At which pressure does the volume per atom of ZnCO3 (R-3c) reach 8.99 Å³, within 0.03 Å³? Calculations with PBEsol in Quantum ESPRESSO 7.5 answer this. The available settings are 0, 2.5, 5 and 10 GPa, and no others.

The first run is at 0 GPa. It gives 9.33 Å³.

The value so far is too high. We know that pressure lowers the volume per atom. So the next setting is 2.5 GPa. It gives 9.15 Å³.

A linear estimate from the last two runs gives about 4.7 GPa. The closest setting we can use is 5 GPa. The result is 8.99 Å³.

That is close enough. The search took three runs.